Selecting among crystals that contain vanadium by their formation energies

I ask which of 12 crystals that contain vanadium has a formation energy of -1.14 eV/atom, within 0.09 eV/atom, and calculate the formation energy one candidate at a time with PBE in ABINIT 10.8.3.

I start from the mean nearest-neighbour distance values of the candidates, known from earlier calculations and collected in the following table.

| candidate | structure | mean nearest-neighbour distance (Å) |
|---|---|---|
| Nb2VB6 | R-3m | 1.97 |
| ZrV2 | cubic Laves | 2.75 |
| NbV2B6 | R-3m | 1.94 |
| TaV | Cmmm | 2.71 |
| VWSi4 | P4/mmm | 2.56 |
| VInSi2O8 | I-4m2 | 1.71 |
| Hf2VCN2 | P3m1 | 2.18 |
| MgVO3 | cubic perovskite | 2.03 |
| VGaSi2O8 | I-4m2 | 1.69 |
| ScVSi2O8 | I-4m2 | 1.70 |
| VN | NiAs type | 2.07 |
| VB2 | P6/mmm | 1.92 |

Since earlier results for crystals that contain vanadium mostly pair a larger mean nearest-neighbour distance with a higher formation energy, I use the mean nearest-neighbour distance to pick which candidate to try. The first candidate is VGaSi2O8, for which I obtain -2.14 eV/atom. Since the value is too low, the next candidate should have a larger mean nearest-neighbour distance. I take VN (2.07 Å), which yields -1.08 eV/atom. This crystal is the one sought, as its value is close enough to -1.14 eV/atom to meet the tolerance.